**Selecting from crystals of three elements a crystal of given minimum direct gap**

There are 9 crystals of three elements to choose from, and the aim is a minimum direct gap of 6.80 eV, within 0.20 eV. Each candidate's minimum direct gap is computed separately at the HSE12s level in the unnamed code. Structural relaxation had been carried out in advance with HSE06.

The candidates, together with their mean atomic mass, already known, are set out below.

```
candidate          mean atomic mass (u)
ZnGeO3 (Pnma)                      37.2
CaCu2Se2 (P-3m1)                   65.0
HC2N3 (Cmc2_1)                     11.2
MgZrO3 (R-3)                       32.7
Ca2SnO4 (Pbam)                     37.6
ZrCdO3 (R-3)                       50.3
CaCu2S2 (P-3m1)                    46.3
Ag2SiTe3 (Cmc2_1)                 104.4
LaNbO4 (I4_1/a)                    49.3
```

Among crystals of three elements, a higher mean atomic mass has generally gone together with a smaller minimum direct gap in earlier results. The search makes use of this. The first candidate is Ag2SiTe3, whose minimum direct gap comes out at 1.43 eV. As the result falls short of the target, the next candidate should have a lower mean atomic mass. Ca2SnO4, with 37.6 u, yields 4.94 eV. The value lies below the target, and HC2N3, whose mean atomic mass of 11.2 u is lower, is tried next. The result is 6.76 eV. As the value lies within the tolerance of the target, this crystal is the one sought, found after three runs.